MoSe2 (single layer) and biaxial strain in its plane: a step-by-step search for a wanted ionisation energy

This search asks which biaxial strain in its plane gives MoSe2 (single layer) an ionisation energy of 5.302 eV, with a tolerance of 0.010 eV. The answer comes from a series of calculations with PBEsol in GPAW. Only -3, -1.5, 0, +1.5 and +3 % are available as settings for the runs, and any answer must be chosen from among them.

We begin with a first run at 0 %, which gives 5.363 eV.
The value is above the target. Since one run does not show the direction, we try +1.5 % next and get 5.436 eV.
A linear estimate from the last two runs points to roughly -1.3 %. The nearest setting we can use is -1.5 %, which gives 5.295 eV.
That result is close enough to the target, 5.302 eV, and the search ends after three runs.